### Which of the crystals of space group Pm-3m that contain sulfur has the shear modulus we want?

Which of 11 crystals of space group Pm-3m that contain sulfur has a shear modulus of 36 GPa, within 1 GPa? Calculations with SevenNet-0 in SevenNet, one candidate at a time, can find out.

Each candidate's formation energy has been calculated before, and the values are listed below.

```
candidate,formation energy (eV/atom)
Lu3ZrS4,-1.7363
Y4P3S,-1.7869
Ca3SnS,-1.1428
Lu3InS4,-1.4633
Pb4Se3S,-0.5593
Y4PS3,-1.9799
Ca3ZnS4,-1.6757
Lu3PbS4,-1.4151
Pb4SeS3,-0.5439
LaLu3S4,-1.9026
Ba3SiS,-0.7122
```

Guided by earlier results for crystals of space group Pm-3m that contain sulfur, the search relies on the finding that those with a higher formation energy mostly show a lower shear modulus.

To begin, LaLu3S4 is calculated. Its shear modulus is 29 GPa. Since the value is below the target, Y4PS3 follows, its formation energy of −1.9799 eV/atom being lower. It returns 35 GPa. That matches the target of 36 GPa, so this crystal is the one sought.